For CrAgS2 (R3m), we look for the strain along [0001] under uniaxial stress at which the volume per atom equals 18.49 Å³ to within 0.01 Å³. Each run uses PBE in GPAW. Only the settings -2, -1, 0, +1 and +2 % can be computed, and the search is restricted to them.

A first run at 0 % yields 18.44 Å³.

Setting +2 % is tried next and gives 18.55 Å³. The choice follows from the last result being too low, since stretching a crystal usually gives it more volume.

A straight line through the last two runs reaches the target at about +0.9 %. The nearest available setting is +1 %, which gives 18.49 Å³.

That meets the target of 18.49 Å³ within the tolerance. The search ends after three runs.